I looked for the pressure at which the maximum zone-centre phonon frequency without LO shift of Rb2SnBr6 (Fm-3m) comes to 224 cm⁻¹, within 1 cm⁻¹, using PBEsol in Quantum ESPRESSO. Runs are possible only at 0, 1, 2, 3 and 4 GPa.

I started at 0 GPa, which gives 211 cm⁻¹. With the first run at the limit of the range giving a value that was too low, every remaining setting lies on one side of it. Next in line was 1 GPa, which gave 217 cm⁻¹. Drawing a straight line through the last two results puts the target near 2.2 GPa. I ran the nearest setting, 2 GPa, and got 224 cm⁻¹. That is within the tolerance of the target, so the search ends here.